We look for the number of layers at which GeSe (Pnma) has an electron affinity of 4.00 eV, within 0.01 eV, using LDA in GPAW. We took the structures as relaxed with rev-vdW-DF2 and did not relax them again. Keep in mind that runs can be done only at 1, 2, 3 and 4 layers.

At 3 layers, the first result is 3.93 eV.

We are below the target and cannot yet tell which way to move, so we run at 2 layers. The result is 3.85 eV.

Since the last step went the wrong way, we try 4 layers on the opposite side. It gives 4.00 eV.

That is within the tolerance, which ends the search after three runs.

The runs described above are listed here in the sequence in which they were done.

```
layers  electron affinity (eV)
3                         3.93
2                         3.85
4                         4.00
```